Which of 14 crystals of space group Pm has an effective electron mass of 0.58 mₑ, within 0.02 mₑ? To answer this, the effective electron mass is calculated for one candidate at a time with PBEsol in the unnamed code.

For each candidate, the minimum direct gap is already known from previous calculations and is tabulated below.

| candidate | minimum direct gap (eV) |
|---|---|
| Ge2SiN4 | 2.819 |
| Al4Ga4As5P3 | 1.017 |
| HfSi2Ge3N8 | 2.389 |
| HfSn2N4 | 0.753 |
| Y3AlN4 | 1.732 |
| Si7SnC8 | 1.486 |
| Ga3AlN4 | 2.359 |
| BaCaZr2O6 | 3.432 |
| AlGaInB5N8 | 2.548 |
| HfSi3Ge2N8 | 2.637 |
| Zn3CdSn2O8 | 0.708 |
| Au2SeC2SN2 | 2.243 |
| YMgGaSnN4 | 0.887 |
| Al2In2SbAs3 | 0.365 |

Earlier results for crystals of space group Pm show that those with a larger minimum direct gap mostly have a larger effective electron mass. This trend, which holds for crystals of space group Pm, guides the choice of candidates.

For YMgGaSnN4, the first candidate, the effective electron mass comes out at 0.17 mₑ. Since the result falls short of the target, Ga3AlN4 is chosen next for its larger minimum direct gap of 2.359 eV. Its value is 0.21 mₑ. The result is below the target, which points to a crystal with a larger minimum direct gap. BaCaZr2O6, whose minimum direct gap is 3.432 eV, gives 0.58 mₑ. Being within the tolerance, this crystal satisfies the search, and no further candidates are examined.